The defect formation energy of chromium vacancies: a search for a target value

Which crystal should we pick? The candidates are 12 chromium vacancies. The goal is a defect formation energy of 4.5 eV, within 0.1 eV. We compute the defect formation energy of each candidate separately, with r2SCAN in the unnamed code.

The table below lists the outward shift of the neighbours for each candidate. These values come from earlier calculations.

| candidate | crystal structure | defect | mean outward shift of neighbours (Å) |
|---|---|---|---|
| CrMo3N4 | P-6m2 | Cr vacancy, cell of 31 atoms | 0.064 |
| Nb2Cr2CN | P2_1/m | Cr vacancy (next to 1 C), cell of 23 atoms | -0.024 |
| NaCrS2 | R-3m | Cr vacancy, cell of 27 atoms | 0.156 |
| MgMnCr4Se8 | F-43m | Cr vacancy, cell of 27 atoms | 0.088 |
| Cr2CdS4 | spinel | Cr vacancy, cell of 27 atoms | 0.132 |
| TaCr3Ag2S8 | R-3m | Cr vacancy, cell of 27 atoms | 0.116 |
| MnCr2O4 | spinel | Cr vacancy, cell of 27 atoms | 0.221 |
| TiCrC2 | R-3m | Cr vacancy, cell of 27 atoms | 0.032 |
| HfCr2 | P6_3/mmc | Cr vacancy (site 1 of 2), cell of 35 atoms | -0.022 |
| CrB | Cmcm | Cr vacancy, cell of 23 atoms | -0.041 |
| NbCr2 | cubic Laves | Cr vacancy, cell of 23 atoms | -0.074 |
| Cr2FeS4 | spinel | Cr vacancy, cell of 27 atoms | 0.092 |

Among chromium vacancies, a larger outward shift of the neighbours mostly goes with a higher defect formation energy. This guides our choice.

We start with the Cr vacancy in Nb2Cr2CN. The result is 3.1 eV. To bring the value up, the next candidate has a larger outward shift of the neighbours: the Cr vacancy in MgMnCr4Se8 (0.088 Å). The result is 4.2 eV. A linear estimate gives an outward shift of the neighbours of about 0.119 Å. We choose the Cr vacancy in TaCr3Ag2S8, whose outward shift of the neighbours of 0.116 Å is the closest remaining. The calculation gives 4.6 eV. That is our crystal. In total we made three runs.